Reaching a target lattice parameter b in TiSi2 (Fddd) by varying the share of Ti replaced by Mg

The question: at which share of Ti replaced by Mg does the lattice parameter b of TiSi2 (Fddd) reach 8.220 Å, within 0.004 Å? Calculations with PBEsol in the unnamed plane-wave code answer it. Only the settings 0, 6.25, 12.5 and 25 % are open to us.

We begin at 6.25 %. The result is 8.211 Å.

We are below the target. To learn the direction, a second run is needed. At 25 % it gives 8.293 Å.

Between 6.25 % and 25 % the value crosses the target. So we choose 12.5 % next, which gives 8.233 Å.

The search ends without a match. Settings 6.25 % and 12.5 % sit next to each other. Their results enclose 8.220 Å. Neither is close enough. The best run is 6.25 %, giving 8.211 Å. A linear estimate places the target at about 8.8 %.